Locating a target density for MnBi (NiAs type) by scanning the biaxial strain in the (11-20) plane

Using GPAW 26.7.0 at the LDA level, we search for the biaxial strain in the (11-20) plane that brings the density of MnBi (NiAs type) to 10.771 g/cm³ within 0.010 g/cm³. We considered exclusively the values -2.25, -1.5, -0.75 and 0 %.

At -0.75 %, the initial calculation yields 10.860 g/cm³. At this stage the result is too high. It is known that stretching a crystal usually lowers its density. The search therefore moves to 0 %, which yields 10.765 g/cm³. The search ends at 0 % with 10.765 g/cm³, after two runs.